Among 12 crystals of space group Imm2, I searched for one whose effective electron mass equals 0.45 mₑ to within 0.03 mₑ, using r2SCAN calculations in the unnamed plane-wave code, one candidate at a time. The table below gives the band gap of every candidate, taken from earlier calculations.

<table>
<tr><th>candidate</th><th>band gap (eV)</th></tr>
<tr><td>LaYAl2O6</td><td>4.7</td></tr>
<tr><td>Cd5Hg2Te6Se</td><td>0.5</td></tr>
<tr><td>TiSnP2N6</td><td>1.2</td></tr>
<tr><td>ZnCd4Te5</td><td>1.2</td></tr>
<tr><td>Cd3SeS2</td><td>1.3</td></tr>
<tr><td>Ag2GeTeS2</td><td>0.4</td></tr>
<tr><td>Mg2ZnCd2S5</td><td>2.5</td></tr>
<tr><td>Mg2Zn2CdSe5</td><td>2.0</td></tr>
<tr><td>HfSiGeSnO8</td><td>2.8</td></tr>
<tr><td>In3AsP2</td><td>0.7</td></tr>
<tr><td>NaLi3Cu4O4</td><td>1.6</td></tr>
<tr><td>Hf2SiSnO8</td><td>3.3</td></tr>
</table>

I picked the next candidate using a trend seen in earlier results for crystals of space group Imm2, where those with a larger band gap mostly also have a larger effective electron mass. Starting with Cd3SeS2, I obtain 0.13 mₑ. Since the result falls short of the target, the next candidate has a larger band gap. I took HfSiGeSnO8 (2.8 eV) and obtained 0.33 mₑ. From a linear estimate based on the last two results, the target corresponds to a band gap near 3.7 eV. The closest remaining candidate is Hf2SiSnO8, with 3.3 eV. Its result is 0.44 mₑ. The search therefore ends here, with this crystal as the one sought.